Tuning the mean nearest-neighbour distance of In4SeS5 (C2) by biaxial strain in the (010) plane

Aim of this experiment: find the biaxial strain in the (010) plane that brings the mean nearest-neighbour distance of In4SeS5 (C2) to 2.572 Å (tolerance 0.001 Å). Method: SevenNet-0+D3(BJ), as implemented in SevenNet 0.13.0. For this question, only the settings 0, +0.8, +1.6 and +2.4 % are open to us in the runs.

The starting point is 0 %, with a result of 2.561 Å. Known from physics: stretching a crystal usually moves its atoms apart. With the current value too low, the search moves to +0.8 % and obtains 2.564 Å. A straight line through the two latest points gives about +2.93 %. We run the nearest available setting, +2.4 %, and get 2.572 Å. That is close enough to the target, and no further run is needed.

Below, the runs described in this section are listed in the order in which they were done.

| strain (%) | mean nearest-neighbour distance (Å) |
|---|---|
| 0 | 2.561 |
| 0.8 | 2.564 |
| 2.4 | 2.572 |